## Adjusting strain along [0001] under uniaxial stress to reach a target minimum direct gap for LuF3 (P-3c1)

To identify the strain along [0001] under uniaxial stress giving a minimum direct gap of 8.21 eV (tolerance 0.01 eV) for LuF3 (P-3c1), we performed PBE calculations in Quantum ESPRESSO 7.5 at several settings. Structural relaxation had been carried out with PBEsol before the present calculations. Runs are available at 0, +1.2, +2.4 and +3.6 % and at no other settings.

The first run, at 0 %, gives 8.24 eV. Since the first run was made at an extreme setting and the value obtained was too high, the remaining settings all lie on one side. Of these, +2.4 % is the next, and it gives 8.18 eV. From the last two runs, a linear estimate puts the target at approximately +1.2 %. At +1.2 %, the closest available setting, the value is 8.21 eV. This meets the target within the tolerance, and the search is therefore complete.